The question is which of 11 crystals that contain iodine reaches a band gap of 1.63 eV, to within 0.07 eV. Each candidate is calculated separately with PBE+D3(BJ), using Quantum ESPRESSO 7.5.

Each candidate's formation energy is known from earlier calculations. The values are:

| candidate | structure | formation energy (eV/atom) |
|---|---|---|
| Bi2S2ICl | Pmn2_1 | -0.7151 |
| NaAuICl | Pmm2 | -0.8236 |
| CaCdI4 | P2/m | -1.4011 |
| Mg2SbI | R3m | -0.4987 |
| CdHgI4 | P-4m2 | -0.6998 |
| LiIO4 | I4_1/a | -0.7234 |
| Hg2PbI6 | R3m | -0.6567 |
| InSbI3Cl3 | P3 | -0.9042 |
| PbI2 | R-3m | -0.9392 |
| BiSbI3Cl3 | P3 | -0.8665 |
| LiInI4 | P-3m1 | -0.8641 |

For crystals that contain iodine, earlier results give a useful rule: when the formation energy is higher, the band gap is mostly smaller. The choice below follows this rule. We start with BiSbI3Cl3, which gives 2.20 eV. The value exceeds the target, so a crystal with a higher formation energy comes next. For CdHgI4, with -0.6998 eV/atom, the result is 1.43 eV. From the last two results, a straight line points to a formation energy near -0.7431 eV/atom. LiIO4 is nearest among those left, with -0.7234 eV/atom, and gives 1.66 eV. The result lies within the tolerance around the target, which makes this crystal the answer to the search.